### Finding the biaxial strain in the (0001) plane at which Hg5Se2S3 (R3m) reaches a target volume per atom

At what biaxial strain in the (0001) plane does Hg5Se2S3 (R3m) reach a volume per atom of 26.850 Å³, within 0.040 Å³? Calculations with Stillinger-Weber in LAMMPS 22 Jul 2025 can answer that, as follows. Only the following settings can be run: -1, 0, +1 and +2 %.

The first run, at −1 %, gives 25.977 Å³. So far the result is too low, and because stretching a crystal usually gives it more volume, the search moves to 0 %. That run gives 26.268 Å³. Drawing a straight line through the last two points puts the target near +2.0 %. I used +2 %, the closest available setting, and got 26.836 Å³. That falls within the tolerance around the target, which ends the search.